**Matching a wanted formation energy within crystals that contain niobium**

There are 14 candidates, all crystals that contain niobium. The goal is a formation energy of -0.429 eV/atom, with a tolerance of 0.100 eV/atom. Calculations use MACE-MPA-0 in MACE, one crystal at a time. Each candidate has a mean nearest-neighbour distance from earlier calculations. These are listed below.

| candidate | structure | mean nearest-neighbour distance (Å) |
|---|---|---|
| TaNbAs3P | Cm | 2.59 |
| TiTaNbNi9 | P4mm | 2.57 |
| Nb3Ga | Pm-3n | 2.66 |
| ZrNbGe2O6 | Amm2 | 1.96 |
| Ba2NbSnO6 | P4/mmm | 2.25 |
| BaSc2NbO6 | R32 | 2.03 |
| Nb6AlIn | Pm-3 | 2.63 |
| TiNbAl3Co3 | R-3m | 2.64 |
| TiTa4NbC2N4 | P3m1 | 2.21 |
| TaNb2N3 | P-3m1 | 2.20 |
| Nb7MoN8 | Pmm2 | 2.20 |
| Mg2ScNbO6 | P4/mmm | 2.09 |
| Nb3NiSi4 | Pm | 2.42 |
| TaNb3Cr8 | P3m1 | 2.58 |

The choice is guided by earlier results for crystals that contain niobium. There, a larger mean nearest-neighbour distance usually means a higher formation energy.

Candidate one is Nb6AlIn. Result: -0.106 eV/atom.

The result exceeds the target. So the search moves to a smaller mean nearest-neighbour distance, picking TiTaNbNi9 (2.57 Å). The result is -0.267 eV/atom.

That is too high. The next candidate has a smaller mean nearest-neighbour distance: Nb3NiSi4, at 2.42 Å. It gives -0.475 eV/atom.

The result matches -0.429 eV/atom. This crystal is the answer.